For WMo3Te8 (Imm2), the pressure is to be found at which the lattice parameter b equals 26.6340 Å within 0.0700 Å. To this end, a series of calculations is performed in VASP 6.6.1 with rev-vdW-DF2. Runs were possible at 0, 1.5, 3, 4.5 and 6 GPa only, and the discussion below is confined to these settings.

As a starting point, the calculation at 0 GPa gives 28.1364 Å.
At 1.5 GPa, the calculation gives 27.5407 Å. This setting was selected because the preceding value was too high and because pressure usually shortens the lattice parameters.
The previous step brought the value closer to the target without reaching it. Continuing in the same direction, a run at 3 GPa yields 27.1526 Å.
From the last two runs, a linear estimate gives about 5.0 GPa. Of the available settings, 4.5 GPa lies closest, and it yields 26.8662 Å.
A linear estimate based on the last two runs places the target near 5.7 GPa. The closest setting that can be used is 6 GPa, and there the result is 26.6422 Å.
The result agrees with the target of 26.6340 Å to within the tolerance, so no further runs are required.

For reference, the following table lists every run in the sequence in which it was performed.

```
pressure (GPa)    b (Å)
0               28.1364
1.5             27.5407
3               27.1526
4.5             26.8662
6               26.6422
```